**InN (wurtzite): search over pressure for a target minimum direct gap**

The question was at which pressure the minimum direct gap of InN (wurtzite) came to 0.197 eV, within 0.010 eV. This was answered by r2SCAN+D3(BJ) calculations in VASP 6.6.1. The runs were limited to 5, 10, 15 and 20 GPa. No other settings were possible.

The series began at 15 GPa, with a result of 0.378 eV. Too high. With only one point the direction was not known, so a second run followed at 5 GPa, giving 0.204 eV. The search ended here, since the result was inside the tolerance. Total: two runs.